The task is to find, among 11 crystals of space group I-4m2, one with a maximum zone-centre phonon frequency without LO shift of 441.86 cm⁻¹ ± 20.00 cm⁻¹. Candidates are calculated one by one with PBEsol in the unnamed code.

The candidates and their bulk moduli from earlier calculations are listed in the table.

| candidate | bulk modulus (GPa) |
|---|---|
| Al2CuAsS2 | 83.51 |
| CoNiCuMo | 250.31 |
| Mg3Te2Se | 39.46 |
| Ta2Mo2CN | 282.90 |
| ZrPtRuSi2 | 208.65 |
| HfPtRuSi2 | 214.08 |
| TiPtRuSi2 | 200.20 |
| Ga3In2N5 | 163.86 |
| CaCoNiGe2 | 100.67 |
| GaIn2Bi3 | 37.61 |
| VWO4 | 211.49 |

In crystals of space group I-4m2, bulk modulus and maximum zone-centre phonon frequency without LO shift mostly rise together, according to earlier results. So a higher bulk modulus points to a higher maximum zone-centre phonon frequency without LO shift. This guides the choice.

TiPtRuSi2 goes first and gives 583.47 cm⁻¹.

This is above the target. A candidate with a lower bulk modulus is needed, and Ga3In2N5 (163.86 GPa) is chosen. It gives 650.39 cm⁻¹.

Against the rule of thumb, Ga3In2N5 moved the result further from the target. The bulk modulus alone does not settle it. The search continues. As the result exceeds the target, the search turns to a crystal with a lower bulk modulus, namely Al2CuAsS2 (83.51 GPa), and obtains 446.68 cm⁻¹.

This crystal is the one sought. No further candidates need checking.